Screening crystals that contain cobalt by mean nearest-neighbour distance

Which of 13 crystals that contain cobalt has a mean nearest-neighbour distance of 2.649 Å, within 0.020 Å? Candidates are calculated one at a time, using PBEsol in VASP 6.6.1. The table below gives the known mean atomic mass of each candidate.

| candidate | structure | mean atomic mass (u) |
|---|---|---|
| CoMo15 | Pm-3m | 94 |
| CoNi5O6 | P-3m1 | 37 |
| MnFeCo | Cmme | 57 |
| ZnCoTe2 | R-3m | 95 |
| CoIrRu | P3m1 | 117 |
| CoPtB2 | Pmn2_1 | 69 |
| FeCoCuPd | Pmmm | 71 |
| CoNiSiGe | P2_1 | 55 |
| CoCu | NiAs type | 61 |
| AlCoNi4Si4 | Cmmm | 43 |
| TiGaCo2 | P4/mmm | 59 |
| Fe3CoNiPt | P4mm | 80 |
| HfCoPdSi2 | I-4m2 | 80 |

Earlier results cover crystals that contain cobalt. In these, the mean nearest-neighbour distance is mostly larger where the mean atomic mass is higher. The search uses this as a guide.

Fe3CoNiPt is calculated first. It gives 2.455 Å.

The value lies below the target. A candidate with a higher mean atomic mass is needed. ZnCoTe2, at 95 u, gives 2.646 Å.

This is the crystal sought. The search ends.